## The biaxial strain in the (001) plane at which ZrHfO4 (Pc) reaches a set band gap

This section looks for the biaxial strain in the (001) plane that gives ZrHfO4 (Pc) a band gap of 3.64 eV, within 0.02 eV. All runs use PBE in GPAW 26.7.0. Calculations are available only at -3, -1.5, 0, +1.5 and +3 %.

A first calculation at -1.5 % yields 3.92 eV.
The value so far is above the target. The direction of change is not yet known. A second run at -3 % gives 4.08 eV.
A straight line through the last two runs reaches the target at about +1.1 %. The nearest available setting is +1.5 %. It gives 3.72 eV.
The straight line through the last two points gives +2.5 %. The nearest possible setting is +3 %. There the value is 3.65 eV.
The target of 3.64 eV is reached within the tolerance. The search ends after four runs.

The table below lists all runs described above, in the order in which they were made.

| strain (%) | band gap (eV) |
|---|---|
| -1.5 | 3.92 |
| -3 | 4.08 |
| 1.5 | 3.72 |
| 3 | 3.65 |